At which strain along [111] under uniaxial stress does the volume per atom of AlN (zinc blende) come to 10.53 Å³, within 0.01 Å³? The question was answered with r2SCAN calculations carried out in VASP 6.6.1. Runs are available at -0.75, 0, +0.75 and +1.5 % and at no other settings, which means the setting in question can only be one of these.

Starting at 0 %, the calculation gives 10.41 Å³. It is known that stretching a crystal usually gives it more volume. With the current value too low, this pointed the search toward +1.5 %, and the run there gave 10.53 Å³. That is close enough to 10.53 Å³ to fall within the tolerance, and no further runs were needed.